At what biaxial strain in the (11-20) plane does NbN (WC type) reach a mean nearest-neighbour distance of 2.233 Å, to within 0.002 Å? Calculations with PET-OMAD-S in UPET 0.3.1 can settle this. For this one, runs can be done at -2, -1, 0, +1 and +2 % and nowhere in between.

At 0 % the result is 2.217 Å. The value so far is too low. Since stretching a crystal usually moves its atoms apart, the next setting to try is +1 %, and that gives 2.225 Å. A linear estimate from the last two runs says about +2.0 %. So the next run is at +2 %, the nearest available, giving 2.234 Å. The result is within the tolerance around the target, which ends the search after three runs.